## Finding the biaxial strain in the (001) plane that gives Ge3SnSe4 (Pm) a chosen minimum direct gap

Here the task is to find the biaxial strain in the (001) plane that brings the minimum direct gap of Ge3SnSe4 (Pm) to 2.052 eV, with a tolerance of 0.010 eV. The runs are done with PBE0 in PySCF 2.15.1. The crystal structures had been relaxed beforehand with a different method, rev-vdW-DF2. My calculations are limited to the following settings: -1.5, 0, +1.5 and +3 %.

Starting at 0 %, I find 1.954 eV. This falls short of the target. To see which way the value moves, I add a run at +1.5 % and get 2.003 eV. If the value changed linearly, the target would be reached at about +3.0 %. The closest available setting is +3 %. It gives 2.052 eV. This is near enough to 2.052 eV, and the search is finished.